The aim is to find which of 14 crystals that contain titanium has a density of 6.971 g/cm³, within 0.100 g/cm³. The density is calculated for one candidate at a time with rVV10 in the unnamed plane-wave code.

The mean atomic mass of each candidate is already known and is listed below.

| candidate | structure | mean atomic mass (u) |
|---|---|---|
| Zr3TiSe4S4 | Cm | 63.81 |
| ZrTi2VSe8 | P-3m1 | 72.47 |
| Ca2TiRuO6 | P4/mmm | 32.51 |
| Ti3TeS5 | Cm | 47.94 |
| Ti2Te2C | I4/mmm | 72.59 |
| TiNbMo2Te8 | Pmm2 | 112.79 |
| TiCoTe4 | P2/m | 102.87 |
| Ti2TaSe6 | C2/m | 83.39 |
| HfTiSe2S2 | P2/m | 74.74 |
| Ti4Te3Se3S2 | P3m1 | 72.94 |
| TiS5 | Cmcm | 34.69 |
| Ti3WTe3Se5 | P3m1 | 92.09 |
| Ti2ZnPd | P4/mmm | 66.88 |
| TiSnSe4 | Pmc2_1 | 80.41 |

The choice was guided by earlier results for crystals that contain titanium, in which a higher mean atomic mass mostly comes with a higher density. Ti4Te3Se3S2 is calculated first. Its density is 4.990 g/cm³. The result is too low, so a crystal with a higher mean atomic mass is chosen next: TiNbMo2Te8, with 112.79 u. It gives 6.874 g/cm³. With this result the search is complete: this crystal is the one required.